One candidate at a time, PBE+D3 calculations in VASP 6.6.1 give the effective electron mass of 11 crystals of three elements, until one reaches 0.48 mₑ within 0.02 mₑ. All structures were taken after a relaxation with PBE+D3(BJ).

Earlier calculations give the band gap of each candidate:

```
candidate  structure  band gap (eV)
Sb3AsO6         P2_1           2.91
CdPbTe2          R3m           0.69
GaInS2        P6_3mc           1.00
InSb3S6          R3m           0.43
In4Se3S        P-6m2           0.38
In2PI            R3m           0.89
GaInS2         P-6m2           1.04
MgSbSe3          R-3           0.86
Al2SeS        P6_3mc           1.21
Ga2TeSe         P3m1           0.32
MgZnBr4         P2/m           3.31
```

Among crystals of three elements, a larger band gap has mostly gone with a larger effective electron mass in earlier results, and the search uses this. Starting with GaInS2 (P-6m2), we obtain an effective electron mass of 0.16 mₑ. The last value is too low. A larger band gap points to Sb3AsO6, at 2.91 eV, which gives 1.07 mₑ. Too high. The next candidate should have a smaller band gap, so we take Al2SeS (1.21 eV). Its result is 0.49 mₑ. With a value this close to the target of 0.48 mₑ, this crystal is the answer, found after three runs.